**Strain normal to the plane of YAlGa2N4 (Pm) as a function of biaxial strain in the (001) plane**

At which biaxial strain in the (001) plane does the strain normal to the plane of YAlGa2N4 (Pm) come to 0.651 %, within 0.100 %? I used PBEsol calculations in VASP 6.6.1 to find out. The answer has to come from runs at -1.6, -0.8, +0.8 and +1.6 %, as I cannot run at any other setting.

My first run was at +1.6 %, and the result is -1.364 %. The current value is too low. From physics, a crystal that is stretched in a plane usually gets thinner across it. The next setting is therefore -0.8 %, and there the value is 0.698 %. With this result the search is finished, after two runs in total. From an interpolation between the runs, I estimate that exactly 0.651 % is reached near -0.745 %.